Let me now determine at which strain along [001] under uniaxial stress the minimum direct gap of GaAlAs2 (P-4m2) equals 0.99 eV to within 0.01 eV. I calculate it with PBE+D3(BJ), running CP2K 2026.2. My calculations are limited to the following settings: -1, 0, +1 and +2 %.

To start, I take 0 % and get 1.03 eV. So far the result is too high, but one point alone does not show the direction. At +2 % I obtain 0.95 eV. The linear estimate from the last two runs is about +1.0 %. The nearest setting I can use is +1 %, and there I obtain 0.99 eV. This is close enough to the target of 0.99 eV, and the search ends after three runs.